Search among crystals that contain tin for a crystal with a given maximum instantaneous d-shell moment

Among 11 crystals that contain tin, a crystal with a maximum instantaneous d-shell moment of 1.39 μB, within 0.10 μB, was sought. Candidates were calculated one after another using PBEsol+DMFT in w2dynamics. Before these calculations, the structures had been relaxed with r2SCAN. DMFT describes the paramagnet at 600 K. For each candidate, maximum lasting d-shell moment was available from earlier calculations and is shown here.

```
candidate,max. lasting moment of a d shell (μB)
Mn3Sn (Cu3Au type),3.499
CoCuSn4 (P4/mmm),0.176
MnPt2Sn (Heusler),3.922
NiAuSnSb (P3m1),0.054
In2Ni3Sn (P6/mmm),0.070
NiAuSn2 (P-3m1),0.060
SrCaCo8Sn4 (I422),0.693
Ga4Co6GeSn3 (C2),0.289
RhSn2 (fluorite),0.000
FeNi6Sn (P4/mmm),2.596
V3Sn (Pm-3n),0.400
```

Earlier results for crystals that contain tin showed that those with a larger maximum lasting d-shell moment mostly had a larger maximum instantaneous d-shell moment. This guided the choice of candidates. SrCaCo8Sn4 was calculated first and gave 1.53 μB. Being too high, the value called for a crystal with a smaller maximum lasting d-shell moment. V3Sn, at 0.400 μB, was chosen and gave 1.96 μB. With V3Sn, the value went the wrong way despite the rule of thumb, so maximum lasting d-shell moment was not the only factor. The search was continued. Since the last result exceeded the target, NiAuSnSb was tried next, as its maximum lasting d-shell moment of 0.054 μB was smaller. It gave 0.95 μB. The last two results, joined by a straight line, suggested a maximum lasting d-shell moment of about 0.205 μB. The next run was therefore for CoCuSn4, at 0.176 μB, and gave 1.35 μB. This crystal met the tolerance, and the search ended with it. In total, four runs were made.